This search covers 14 point defects in crystals that contain aluminium. The goal is a substitution energy of 9.05 eV, within 0.20 eV. Candidates are calculated one at a time with r2SCAN in VASP 6.6.1. For each candidate, the change in volume per atom is already known from previous calculations. The table collects them.

| candidate | crystal structure | defect | change in volume (%) |
|---|---|---|---|
| La3AlO | Pm-3m | N-doped, cell of 40 atoms | 0.47 |
| Al2In3As5 | Cm | Te-doped, cell of 30 atoms | 2.73 |
| AlNi | CsCl type | Hf-doped, cell of 32 atoms | 4.39 |
| BaAl9Fe2 | P6/mmm | Co-doped, cell of 24 atoms | -0.38 |
| AlN | P6_3/mmc | O-doped, cell of 48 atoms | 0.81 |
| AlRu | CsCl type | As-doped, cell of 32 atoms | 0.03 |
| AlInSbN | R3m | S-doped, cell of 28 atoms | -1.96 |
| Al3Cu2 | P-3m1 | Au-doped, cell of 30 atoms | 1.79 |
| AlIn3PN3 | P3m1 | Sn-doped, cell of 32 atoms | 0.24 |
| AlPt3 | Cu3Au type | Cd-doped, cell of 32 atoms | 1.24 |
| TiAlRu2 | Heusler | Si-doped, cell of 32 atoms | -0.53 |
| SrLaAlO4 | I4mm | Pb-doped, cell of 35 atoms | 6.53 |
| AlGaAg2Se4 | I-4 | Sn-doped, cell of 32 atoms | 2.61 |
| AlPO4 | C222_1 | Si-doped, cell of 24 atoms | 2.76 |

We know something about point defects in crystals that contain aluminium from earlier results. Their change in volume per atom and substitution energy mostly rise together. So a candidate with a larger change in volume per atom likely has a higher substitution energy.

O-doped AlN is calculated first. Its substitution energy is 0.78 eV. We are below the target. Next is Pb-doped SrLaAlO4, with a larger change in volume per atom of 6.53 %. Its result is 9.18 eV. This is the crystal we were looking for. The search stops here.